### Density of NbVC (P3m1) tuned by biaxial strain in the (11-20) plane

Task: find the biaxial strain in the (11-20) plane at which the density of NbVC (P3m1) reached 6.721 g/cm³, within 0.020 g/cm³. Calculations were run with MACE-MPA-0 in MACE. Settings available for the runs: 0, +1.5, +3 and +4.5 %. Nothing in between could be run.

Run 1 was made at 0 % and gave 6.854 g/cm³.

Result too high. Because stretching a crystal usually lowers its density, the search moved to +1.5 %, which returned 6.734 g/cm³.

That met the target within the tolerance. The search was closed after two runs.